# Which share of Mo replaced by W gives Mo2Se3S (single layer) the lattice parameter a we want?

For Mo2Se3S (single layer), which share of Mo replaced by W gives a lattice parameter a of 3.266 Å, within 0.001 Å? I find out by running Stillinger-Weber calculations in LAMMPS. For this exercise, runs are possible at 0, 25, 50, 75 and 100 % only.

I begin with 50 %, which yields 3.259 Å.

This is too low, and one run does not tell me which way to go. So I make a second run at 0 %, which gives 3.270 Å.

The linear estimate from the last two runs is about 18 %. I use 25 %, the nearest available setting, which gives 3.266 Å.

Close enough: the search finishes here, after three runs in total.